# Matching the Young's modulus of ZnO (zinc blende) to a target value through the pressure

For ZnO (zinc blende), the pressure giving a Young's modulus of 103.9 GPa (within 0.7 GPa) is determined by a series of PBEsol runs in Quantum ESPRESSO 7.5. No settings other than 0, 1.5, 3 and 6 GPa were considered in the runs.

The search is started at 0 GPa, which gives 107.1 GPa.

Since the value at the extreme setting was already too high, the search is limited to the settings on one side. 1.5 GPa is tried next and gives 104.2 GPa.

This is within the tolerance, and the search is ended.